Here is the question. Which of these 10 crystals that contain oxygen has a band gap of 2.823 eV, within 0.100 eV? We calculate the band gap one candidate at a time, with PBE in GPAW.

From earlier calculations, we already know the formation energy of each candidate. Here they are.

```
candidate,structure,formation energy (eV/atom)
Y2Si3N4O3,P-42_1m,-2.0281
MgZn2SnO4,P-42m,-1.5154
Zr2Si2SO7,Cm,-2.7096
Zn3SO2,Cmc2_1,-1.1788
Ca2WMoO8,I-4,-2.5965
Sn4BiSb3O14,R-3m,-1.3712
Cs3PtO2,P4_2/mnm,-0.9025
Zn3SO2,Imm2,-1.1557
MgSiO3,R3c,-2.5405
W3SO12,Pmmm,-1.5554
```

Here is a rule of thumb for crystals that contain oxygen. When the formation energy is higher, the band gap is mostly smaller. Earlier results support this, and we use it to choose.

1. The first candidate is Zn3SO2 (Cmc2_1). Its band gap comes out at 1.248 eV.
2. We fell short. So we pick Y2Si3N4O3, which has a lower formation energy of -2.0281 eV/atom. The result is 2.852 eV.

This is close enough to 2.823 eV. So this crystal is the one we wanted.